So here's the problem: of 11 films that contain aluminium, which one has a band gap of 3.25 eV, to within 0.10 eV? We'll compute the band gap one candidate at a time, with PBEsol in GPAW. From earlier calculations, we already know the mean nearest-neighbour distance of each candidate:

| candidate | crystal structure | film | mean nearest-neighbour distance (Å) |
|---|---|---|---|
| TaAlO4(010) | C2/c | 10.0 Å | 1.8465 |
| AlCdAsSe(11-20) | R3m | 6.2 Å | 2.4558 |
| Al2Au(111) | antifluorite | 10.4 Å | 2.5841 |
| TiAl(001) | C2/m | 4.3 Å | 2.6588 |
| AlGa3Sb4(11-20) | P3m1 | 8.6 Å | 2.6282 |
| AlCu(11-20) | R-3m | 8.3 Å | 2.5413 |
| YAlSi(110) | Cmcm | 7.4 Å | 2.6772 |
| Al2CO(11-20) | P-6m2 | 5.2 Å | 1.9390 |
| Al2Ge2O7(001) | C2/c | 13.7 Å | 1.7614 |
| YAlN2(11-20) | R-3m | 6.4 Å | 1.9693 |
| Mn2AlW(110) | Heusler | 8.3 Å | 2.4876 |

The choice is guided by earlier results for films that contain aluminium, in which a larger mean nearest-neighbour distance mostly came with a smaller band gap. First we calculate AlCdAsSe(11-20). The result is 1.09 eV. We're under the target, so the next candidate should have a smaller mean nearest-neighbour distance. TaAlO4(010) has 1.8465 Å, and it comes out at 3.15 eV. That is within the tolerance, so this crystal is the one we were looking for, found after two runs.